This search concerns Al (fcc): which share of Al replaced by In brings its density to 4.452 g/cm³, within 0.200 g/cm³? Each run is a calculation with TPSS in VASP. Runs may be made at 0, 25, 50, 75 and 100 %. No other settings are possible.

The initial run at 75 % gives a value of 6.475 g/cm³.

The result exceeds the target. To find which way to go, a further run is made at 100 %, which gives 7.303 g/cm³.

The last two runs, joined by a straight line, point to about 14 %. At 25 %, the nearest setting available, the result is 4.358 g/cm³.

The run at 25 % gives 4.358 g/cm³, which meets the target. Three runs were needed in total.